**Finding the share of N replaced by C that gives TaNbN2 (Pmm2) a specified density**

For TaNbN2 (Pmm2), the share of N replaced by C is sought at which the density equals 10.8 g/cm³ within a tolerance of 0.1 g/cm³. The calculations are done with PBE in VASP. Runs are possible at 0, 25, 50, 75 and 100 %, and at no intermediate or other setting.

A first run is made at 25 %. It gives 11.3 g/cm³. The value is too high, but the direction in which to move is not yet known. A second run is therefore made at 50 %, giving 11.1 g/cm³. The last step went in the right direction but not far enough, so the next run is made further on, at 75 %. It gives 10.8 g/cm³. The target is thus met within the tolerance, and the search concludes after three runs.

For reference, all runs are collected in the following table in the sequence in which they were made.

```
share replaced (%)  density (g/cm³)
25                             11.3
50                             11.1
75                             10.8
```